Searching films with (010) faces that contain silicon for the desired work function

Which of 9 films with (010) faces that contain silicon has a work function of 5.1 eV, within 0.1 eV? The candidates were calculated one at a time with PBEsol in Quantum ESPRESSO 7.5 to answer this.

Earlier calculations give the mean nearest-neighbour distance of every candidate, and these values are collected in the following table.

| candidate | crystal structure | film | mean nearest-neighbour distance (Å) |
|---|---|---|---|
| HfPtSi(010) | Pnma | 5.8 Å | 2.512 |
| CoNiSi(010) | Pnma | 7.3 Å | 2.266 |
| TiMoSi2(010) | P2_1/m | 8.0 Å | 2.459 |
| TiPdSi2(010) | Pmc2_1 | 14.3 Å | 2.426 |
| HfMoSi(010) | Pnma | 6.9 Å | 2.554 |
| LaSi(010) | Pnma | 7.9 Å | 2.743 |
| Pt2SiGe(010) | P2_1/m | 3.6 Å | 2.427 |
| PtSi(010) | Pnma | 3.6 Å | 2.418 |
| TiCoSi4(010) | Amm2 | 3.5 Å | 2.342 |

For films with (010) faces that contain silicon, previous results indicate that the work function is mostly smaller when the mean nearest-neighbour distance is larger, and the search made use of this. Starting with HfPtSi(010), the calculation yields 4.6 eV. Since the result lies below the target, the next candidate has a smaller mean nearest-neighbour distance. It is PtSi(010), at 2.418 Å, and it gives 5.1 eV. This is the crystal the search was looking for, so no further candidates were examined.